We seek the biaxial strain in the (001) plane that brings the mean nearest-neighbour distance of ScAlO3 (C2/m) to 1.8457 Å. The tolerance is 0.0007 Å. Calculations use PBE in CP2K. Calculations are available only at -1.6, -0.8, 0, +0.8 and +1.6 %.

The search begins at +0.8 %, with a result of 1.8425 Å. So far the value is too low. The next setting is +1.6 %, chosen because stretching a crystal usually moves its atoms apart. It gives 1.8460 Å. The tolerance is met, and the search ends here. Interpolated, the setting for exactly 1.8457 Å is about +1.531 %.